At what pressure is the lattice parameter c of KBiO2 (R-3m) equal to 18.1361 Å, within 0.0300 Å? We settle this with r2SCAN+D3(BJ) calculations in VASP. Only the settings 0, 2.5, 5 and 7.5 GPa can actually be computed here.

Starting at 0 GPa, we obtain 18.6044 Å.

So far the result is too high. We know that pressure usually shortens the lattice parameters. That points us to 5 GPa, and this run gives 18.1504 Å.

That is within the tolerance, so the search ends here after two runs.